A screen of crystals that contain carbon by density

Here the question is which of 9 crystals that contain carbon gives a density of 6.9 g/cm³. A deviation of 0.2 g/cm³ is allowed. The density is calculated candidate by candidate, using SevenNet-l3i5 in SevenNet. For each candidate, the mean atomic mass is known in advance. It is shown below.

```
candidate    structure  mean atomic mass (u)
In4CO4          Cmc2_1                 59.48
WSi2C3            Imm2                 46.01
TaWC2            P-3m1                 97.20
Zr2InC        P6_3/mmc                 77.32
ZrTiC2            R-3m                 40.78
TiTaNbC3          P3m1                 59.63
Zr3Ti3In2C2      P-4m2                 67.09
ZrHfC2          P4/mmm                 73.43
Al2SnC2          P-3m1                 39.34
```

The choice is guided by earlier results. In crystals that contain carbon, the mean atomic mass and the density mostly rise together. A higher mean atomic mass points to a higher density. The search begins with ZrTiC2. The density is 5.8 g/cm³. This lies below the target. A higher mean atomic mass should help. WSi2C3 is taken next, with a mean atomic mass of 46.01 u. The result is 6.8 g/cm³. That is close enough to 6.9 g/cm³. So this crystal is the answer. It took two runs.